Using SIESTA with PBE, we search for the pressure at which Cu3AuSn4 (P2/m) has a density of 8.970 g/cm³, to within 0.020 g/cm³. Runs can be done at 0, 1.5, 3 and 4.5 GPa, but not at any setting in between or beyond.

At 0 GPa, the first result is 8.677 g/cm³. So far the value is too low. Since pressure raises the density, the next setting to try is 1.5 GPa, which gives 8.837 g/cm³. A straight line through the last two runs reaches the target at about 2.7 GPa. The nearest available setting is 3 GPa, which gives 8.979 g/cm³. That meets the target of 8.970 g/cm³. The search is complete after three runs.